## Setting the density of Ti2NbSi2Ge (P2/m) by varying the biaxial strain in the (001) plane

The density of Ti2NbSi2Ge (P2/m) depends on the biaxial strain in the (001) plane. Runs with PET-MAD-S 1.6 in UPET 0.3.1 are used to find where it comes to 5.67 g/cm³, within 0.01 g/cm³. Runs can only be done at 0, +1.5, +3 and +4.5 %. Nothing in between is available.

The first run, at +4.5 %, gives 5.42 g/cm³. So far the result is too low. It is known that stretching a crystal usually lowers its density. This points to +1.5 % as the next setting, and it gives 5.59 g/cm³. Joining the last two results by a straight line gives about +0.1 % for the target. At 0 %, the nearest setting, the result is 5.67 g/cm³. This lies within the tolerance, and the search ends.